Minimum direct gap of K2WO4 (C2/m) as a function of biaxial strain in the (001) plane

We look for the biaxial strain in the (001) plane that gives K2WO4 (C2/m) a minimum direct gap of 4.800 eV, to within 0.005 eV. Each run is a PBEsol calculation in the unnamed plane-wave code. We may pick from -0.8, 0, +0.8 and +1.6 %. No other setting can be run.

First try: 0 %. This gives 4.770 eV. Too low, then. With one run, the direction is not yet clear. We try −0.8 % next and get 4.801 eV. The result matches 4.800 eV within the tolerance. We stop here. For exactly 4.800 eV, interpolation between runs gives about −0.774 %.